# The ionisation energy of films that contain calcium: locating a match

Which of 11 films that contain calcium has an ionisation energy of 7.50 eV, within 0.20 eV? We calculate the ionisation energy one candidate at a time with HSE06@PBE in GPAW. We take the crystal structures from an earlier relaxation with PBE.

Earlier calculations give the band gap of each candidate, as the following table lists.

```
candidate        crystal structure    film  band gap (eV)
CaSeO3(110)                   Pnma   5.2 Å            6.0
SrCa2F6(110)                  Immm   9.8 Å            8.5
CaZnF4(001)                 I4_1/a  11.2 Å            7.3
CaH2(100)                     Pnma   5.9 Å            4.4
Ca2ClF3(11-20)                 R3m   7.8 Å            6.5
Ca4AsPI2(010)                 C2/m   4.4 Å            2.2
SrCaBr4(11-20)                R-3m  10.4 Å            4.8
CaHF(110)             half-Heusler   9.7 Å            4.9
CaZn2As2(10-11)              P-3m1   6.4 Å            1.6
CaMgF4(010)                   Cmmm   3.6 Å            6.0
KCaCO3F(11-20)               P-6m2   5.2 Å            5.5
```

Earlier results on films that contain calcium guide the search. In that group, crystals whose band gap is larger mostly have a higher ionisation energy.

The first candidate is CaHF(110), and its ionisation energy comes out as 5.65 eV. We need a larger band gap and take CaZnF4(001), with 7.3 eV. It returns 10.32 eV. The result exceeds the target. Next comes CaSeO3(110), whose band gap is smaller at 6.0 eV, and it yields 7.37 eV. This meets the target 7.50 eV, so this crystal is the one we look for. The search ends after three runs.